To find a crystal with a maximum zone-centre phonon frequency without LO shift of 272 cm⁻¹ (within 20 cm⁻¹) among 16 crystals that contain copper, I ran PET-OMat-S calculations in UPET, one candidate after another. The mean atomic mass of each candidate, which was already available, is shown in the table that follows.

```json
[
  {"candidate": "Al7Ni2Cu3Ru2", "structure": "P4mm", "mean atomic mass (u)": 50},
  {"candidate": "Ni2CuSn", "structure": "Amm2", "mean atomic mass (u)": 75},
  {"candidate": "Cu2AgIr", "structure": "Pmm2", "mean atomic mass (u)": 107},
  {"candidate": "Ni2Cu3", "structure": "C2/m", "mean atomic mass (u)": 62},
  {"candidate": "AlCuAg", "structure": "half-Heusler", "mean atomic mass (u)": 66},
  {"candidate": "MgCuSeS", "structure": "Pmm2", "mean atomic mass (u)": 50},
  {"candidate": "InCu2Ag3", "structure": "P-6m2", "mean atomic mass (u)": 94},
  {"candidate": "CuSbS2", "structure": "R-3m", "mean atomic mass (u)": 62},
  {"candidate": "Al3NiCuRu", "structure": "P3m1", "mean atomic mass (u)": 51},
  {"candidate": "AlNiCuAu", "structure": "F-43m", "mean atomic mass (u)": 87},
  {"candidate": "Al3Ni4Cu", "structure": "P4/mmm", "mean atomic mass (u)": 47},
  {"candidate": "BaTiCuH6", "structure": "F-43m", "mean atomic mass (u)": 28},
  {"candidate": "Al3Cu3Ru4", "structure": "C2/m", "mean atomic mass (u)": 68},
  {"candidate": "Sc2Cu3Ru3C2", "structure": "P-4m2", "mean atomic mass (u)": 61},
  {"candidate": "Cu5Pd4Sn3", "structure": "P3m1", "mean atomic mass (u)": 92},
  {"candidate": "ScIn2Cu3O6", "structure": "C2/m", "mean atomic mass (u)": 47}
]
```

Within crystals that contain copper, earlier results point to a lower maximum zone-centre phonon frequency without LO shift for those with a higher mean atomic mass in most cases, so I used that as a guide.

MgCuSeS was calculated first and gave a maximum zone-centre phonon frequency without LO shift of 341 cm⁻¹. That is too high, so the next candidate had a higher mean atomic mass: Al3NiCuRu, at 51 u. It gave 333 cm⁻¹. With the result too high, I turned to Sc2Cu3Ru3C2, which has a higher mean atomic mass (61 u), and obtained 653 cm⁻¹. Sc2Cu3Ru3C2 went the wrong way, contrary to the rule of thumb, which shows that the mean atomic mass is not the whole story. Since the result is above the target, I picked Cu5Pd4Sn3, whose mean atomic mass is higher, at 92 u. It came out at 179 cm⁻¹. Drawing a straight line through the two latest results gives about 86 u for the mean atomic mass. AlNiCuAu, at 87 u, is the nearest of the remaining crystals, and its result was 259 cm⁻¹. So this is the crystal in question, and the search ended after five runs.